We search for the strain along [001] under uniaxial stress that brings the mean nearest-neighbour distance of Sr2ZrSnO6 (I4/m) to 2.1647 Å within 0.0010 Å, using PBEsol in ABINIT 10.8.3. We can run calculations only at -1.6, -0.8, 0, +0.8 and +1.6 %.

We start at 0 % and obtain 2.1683 Å. The current result is too high, and stretching a crystal usually moves its atoms apart. The search therefore tries -0.8 % next and obtains 2.1616 Å. The available settings do not include one that hits the target. Settings -0.8 % and 0 % are adjacent and their results enclose 2.1647 Å, but both miss the tolerance. Setting -0.8 % gives the closer value, 2.1616 Å. A straight line through the two results crosses the target at about -0.43 %.